We have 15 crystals of space group Cmmm that contain oxygen and want the one with a minimum direct gap of 3.0 eV, allowing 0.1 eV. The minimum direct gap is calculated with PBE in the unnamed code for one candidate at a time. We start from the formation energy of each candidate, which earlier calculations provide. The values are collected below.

\begin{tabular}{lr}
\hline
candidate & formation energy (eV/atom) \\
\hline
Ge2Sn3O10 & -1.5684 \\
HfGeO4 & -2.4438 \\
SiGeO4 & -2.0609 \\
TiGeO4 & -2.2983 \\
Ba2SrTi3O9 & -3.1053 \\
ZrGeO4 & -2.4057 \\
Hf2Sn3O10 & -2.3284 \\
Ba4MgZr5O15 & -3.1238 \\
Ba4SrZr5O15 & -3.2748 \\
BaSrHf2O6 & -3.3102 \\
Si2SnCO8 & -1.3295 \\
Zr2Sn3O10 & -2.3016 \\
WMoO6 & -1.9888 \\
W2MoO9 & -2.0370 \\
Ti2Sn3O10 & -2.1517 \\
\hline
\end{tabular}

For crystals of space group Cmmm that contain oxygen, a higher formation energy mostly goes with a smaller minimum direct gap, according to earlier results. This helps us decide which candidate to try.

Starting with Ge2Sn3O10, we get a minimum direct gap of 0.7 eV. That is too low, so the next candidate should have a lower formation energy: Ba4MgZr5O15, with −3.1238 eV/atom. It gives 3.0 eV. This is within the tolerance, so this crystal is the one we were looking for.